## ZnGa2Ni (P-3m1): adjusting the pressure to reach a set mean nearest-neighbour distance

Using UPET and PET-MAD-S 1.6, we search for the pressure at which ZnGa2Ni (P-3m1) reaches a mean nearest-neighbour distance of 2.3781 Å within 0.0008 Å. Calculations are available only at the following settings: 0, 2, 4 and 6 GPa.

A first calculation at 0 GPa returns 2.3854 Å. The value so far is too high. Because pressure usually brings the atoms closer together, the next setting should lie on the side this indicates, so we try 2 GPa. It gives 2.3816 Å.

Drawing a straight line through the last two points gives an estimate of about 3.8 GPa. We run the nearest setting, 4 GPa, and get 2.3778 Å. That value lies close enough to the target of 2.3781 Å, and the search stops after three runs.

Each run described so far appears in the following table, in order of execution.

```
pressure (GPa)  mean nearest-neighbour distance (Å)
0                                            2.3854
2                                            2.3816
4                                            2.3778
```